The question here is at which biaxial strain in the (11-20) plane the minimum direct gap of Sr6Li2SbAsO12 (R-3) reaches 4.001 eV, within 0.020 eV, and we answer it with r2SCAN+SOC calculations in the unnamed code. Structure relaxation was done separately with r2SCAN before the calculations shown here. The calculations can only be carried out at -1.6, -0.8, 0, +0.8 and +1.6 %, so the answer has to come from among these settings.

The search begins at +1.6 %, where the value is 3.945 eV. The first run used the setting at the very end of the range, and its result came out too low. That leaves only the settings on one side of it, so the next run used 0 %, which gave 4.115 eV. From a straight line through the previous two points, the target should lie at roughly +1.07 %. Running at the nearest setting, +0.8 %, gives 4.032 eV. We have to stop here without a match. The settings +0.8 % and +1.6 % sit next to each other, and their results bracket the target of 4.001 eV, but both miss it by more than the tolerance allows. The better one is +0.8 %, at 4.032 eV, and a straight line between them crosses the target near +1.09 %.